Using G0W0@PBE in ABINIT 10.8.3, we searched for the biaxial strain in the (0001) plane at which ZrPCl (P3m1) has a minimum direct gap of 2.29 eV, within 0.03 eV. Before these calculations, the structures were relaxed with PBE+D3(BJ). Only -2.4, -1.2, 0, +1.2 and +2.4 % are available as settings for the runs.

The first run, at 0 %, gives 2.51 eV. The value is too high, and one run does not show which way to go. A run at +2.4 % gives 2.68 eV. The linear estimate is -3.1 %. The nearest setting we can use is -2.4 %. It gives 2.20 eV. A straight line through the last two runs points to about -1.5 %. The run at -1.2 %, the nearest setting, gives 2.36 eV. -2.4 % and -1.2 % are adjacent settings, and the target of 2.29 eV falls between their results. Neither result lies within the tolerance. The search therefore ends without a match. The nearest result is 2.36 eV, from -1.2 %. By linear interpolation, the target would be reached near -1.7 %.